**Which pressure gives the target lattice parameter a for RuO2 (rutile)**

The target was a lattice parameter a of 4.50 Å for RuO2 (rutile), with a tolerance of 0.01 Å, and the setting to find was the pressure. All runs used GFN1-xTB in tblite 0.8.0. I was limited to runs at 0, 3, 6 and 9 GPa, so no intermediate settings were tried.

My first run was at 9 GPa. It gave 4.41 Å. Since pressure usually shortens the lattice parameters and the current value was too low, the next run went to 3 GPa. That run gave 4.46 Å. Drawing a straight line through the last two results put the target at roughly −1.8 GPa, so I ran the closest available setting, 0 GPa. It gave 4.49 Å. That was within the tolerance of the target, so the search stopped there.